For In6WO12 (R-3), the strain along [11-20] under uniaxial stress giving a mean nearest-neighbour distance of 2.017 Å (within 0.001 Å) is determined by a series of PBEsol runs in Quantum ESPRESSO. No settings other than -1, 0, +1 and +2 % were considered in the runs.

The first calculation, at +2 %, results in 2.026 Å.

It is known that stretching a crystal usually moves its atoms apart. As the current value is too high, +1 % is run next and gives 2.023 Å.

Linear estimation from the last two results gives about -1.0 %. At -1 %, the nearest setting available, 2.017 Å is obtained.

The target of 2.017 Å is met within the tolerance, and the search is stopped.

Each run described above is listed in the table, in order of execution.

```
strain (%)  mean nearest-neighbour distance (Å)
2                                         2.026
1                                         2.023
-1                                        2.017
```